A target bulk modulus among crystals that contain antimony

Here the question is which of 11 crystals that contain antimony has a bulk modulus of 96 GPa, within 1 GPa. To answer it, I calculate the bulk modulus with PET-MAD-S 1.6 in UPET, one crystal at a time.

For each candidate, the volume per atom is known from earlier calculations and is given here.

```
candidate	volume per atom (Å³)
NaScBi2Sb2 (Amm2)	28.04
Ga2CuSbS2 (I-4m2)	21.94
Al3Ga3Sb2As2P2 (Pc)	23.89
GaB2SbAs2 (P3m1)	18.07
In8SbAs4PN2 (P1)	25.11
InBSb2 (R3m)	25.66
InBSb2 (P-4m2)	25.55
AlGa5InSb7 (R3m)	29.84
Li4Zn4Sb3P (P-43m)	19.66
Al5Ga3Sb4As4 (Cm)	26.42
AlIn2SbP2 (P-3m1)	21.40
```

Earlier results on crystals that contain antimony link a larger volume per atom to a lower bulk modulus in most cases, and I rely on that when picking candidates.

I start with In8SbAs4PN2, whose bulk modulus comes out as 64 GPa. Since the value is too low, I choose a crystal with a smaller volume per atom, namely GaB2SbAs2 at 18.07 Å³. Its result is 96 GPa. This crystal meets the requirement, so no further candidates need to be checked.